This report tracks a search among 9 crystals of four elements for an effective electron mass of 0.48 mₑ within 0.01 mₑ, using PBE in SIESTA, one candidate per run. All calculations use structures relaxed with r2SCAN. Earlier calculations give the following band gap for the candidates:

| candidate | band gap (eV) |
|---|---|
| ScPb2SbO6 (P4/mmm) | 2.2 |
| CaY4CdSe8 (F-43m) | 1.3 |
| CsCa4AsO3 (P-6m2) | 1.6 |
| LuInSi2O7 (C2) | 3.6 |
| BaSrZr2O6 (Cmcm) | 3.3 |
| Sr2ZrHfO6 (P4mm) | 3.5 |
| Sr2ZrSnO6 (I4/m) | 4.0 |
| Ba2HfPbO6 (P4/mmm) | 0.3 |
| ScAl2BiO6 (P-3m1) | 2.1 |

The choice is guided by earlier results for crystals of four elements: there, a larger band gap mostly means a larger effective electron mass. We start with Ba2HfPbO6. Its effective electron mass comes out as 0.17 mₑ. Since the value is too low, we pick BaSrZr2O6, whose band gap is larger at 3.3 eV. The result is 0.58 mₑ. The last two results, joined by a straight line, point to a band gap near 2.6 eV. Among those left, ScPb2SbO6 at 2.2 eV is closest, and it gives 0.30 mₑ. The search has ended without a match. The results so far and the search rule put the wanted band gap between 2.2 eV and 3.3 eV, but no untried candidate falls in that range. The closest result came from BaSrZr2O6, with 0.58 mₑ.